# Following the density of Cu (fcc) as the biaxial strain in the (001) plane changes, up to the target value

The question here is at which biaxial strain in the (001) plane the density of Cu (fcc) reaches 8.86 g/cm³, within 0.01 g/cm³, and we answer it with EAM calculations in LAMMPS 22 Jul 2025. Keep in mind, though, that runs are possible at -1, 0, +1 and +2 % and nowhere in between.

First we try 0 %. That gives 8.93 g/cm³. The value so far is too high, and since stretching a crystal usually lowers its density, the next setting to try is +1 %, which gives 8.89 g/cm³.

Following a straight line through the last two results lands us near +1.8 %. Running at the closest setting, +2 %, we get 8.86 g/cm³. That is close enough, and with three runs made the search is finished.